## Which of the crystals of space group P3m1 has the wanted minimum direct gap

This search goes through 9 crystals of space group P3m1 for a minimum direct gap of 1.24 eV, within 0.04 eV. PBEsol calculations in the unnamed code treat one candidate at a time. Below is the mean nearest-neighbour distance for each candidate, as found in earlier calculations.

```
candidate   mean nearest-neighbour distance (Å)
Cu2IBr                                   2.4641
Al5InN6                                  1.9075
AlIn2SbP2                                2.5009
AlAgSe2                                  2.5349
YGaP2                                    2.4499
AlGaInAs3                                2.4790
Mg3Cd3SeS5                               2.4863
CaZn5O6                                  1.9824
Zn5PbTe5Se                               2.6214
```

The choice is guided by earlier results for crystals of space group P3m1: where the mean nearest-neighbour distance is larger, the minimum direct gap is mostly smaller.

The first candidate is AlGaInAs3, with a minimum direct gap of 0.17 eV. Too low. Next comes Al5InN6, with a smaller mean nearest-neighbour distance of 1.9075 Å. Result: 1.46 eV. The last two results, joined by a straight line, reach the target at a mean nearest-neighbour distance of about 2.0050 Å. Of those left, CaZn5O6 (1.9824 Å) is closest. It gives 0.83 eV. After three runs, no match has been found. The results and the guiding rule place the mean nearest-neighbour distance of the wanted crystal between 1.9075 Å and 1.9824 Å, but no untried candidate lies in that interval. The nearest value came from Al5InN6: 1.46 eV.